Which of 12 sheets that contain tellurium has an ionisation energy of 6.427 eV, within 0.040 eV? Candidates are calculated one at a time with PBE0@PBE in GPAW. No relaxation was part of these runs. The structures had already been relaxed with r2SCAN.

Previous calculations give these band gaps for the candidates.

| candidate | band gap (eV) |
|---|---|
| AlTe | 2.8 |
| Sn3BiSb5Te12 | 1.5 |
| Al2GaIn3Te2Se4 | 3.0 |
| BaSb2Te4 | 1.9 |
| AlGa3Te4 | 2.4 |
| Al3GaTe4 | 2.7 |
| AlGaTe2 | 2.6 |
| GaTe | 2.8 |
| BaIn2Te4 | 1.8 |
| CdMoTeO6 | 5.4 |
| Pb3BiSb5Te12 | 1.8 |
| Sb2Te3 | 1.7 |

For sheets that contain tellurium, past results show a larger band gap usually together with a higher ionisation energy. Candidates are picked accordingly. First candidate: GaTe, with an ionisation energy of 6.013 eV. With the value too low, Al2GaIn3Te2Se4 comes next for its larger band gap of 3.0 eV, and it gives 6.449 eV. The search ends with Al2GaIn3Te2Se4, which gives 6.449 eV, close enough to 6.427 eV.